Biaxial strain in the (001) plane as a control on the density of HfTiSiGe (Pm)

We ask at which biaxial strain in the (001) plane the density of HfTiSiGe (Pm) reaches 8.56 g/cm³, within 0.01 g/cm³, and answer this with calculations using PBEsol in the unnamed code. Only the settings -3, -2, -1 and 0 % enter the calculations, so the answer must come from among them.

At 0 %, the first calculation yields 8.39 g/cm³. The value so far is too low. Since stretching a crystal usually lowers its density, the search moves to −1 %, which gives 8.48 g/cm³. Drawing a straight line through the two latest results puts the target near −1.9 %. At −2 %, the closest setting on offer, the result is 8.56 g/cm³. With 8.56 g/cm³ at −2 %, the search reaches its target of 8.56 g/cm³ after three runs.